### Search over compressive stress along z for a target volume per atom of SnSe2 (CdI2 type)

Calculations with r2SCAN+rVV10 in the unnamed code were used to find at which compressive stress along z the volume per atom of SnSe2 (CdI2 type) came to 26.84 Å³, within 0.08 Å³. Only -1, -0.5, 0 and 0.5 GPa were available as settings for the runs.

The starting point was 0 GPa, where the value came out as 26.33 Å³. The result lay below the target, and a second point was needed to find the direction. At 0.5 GPa the value was 25.96 Å³. From the last two runs, a linear estimate placed the target near −0.69 GPa. The closest setting that could be used was −0.5 GPa, where the value was 26.83 Å³. This met the target within the tolerance. In all, three runs were made.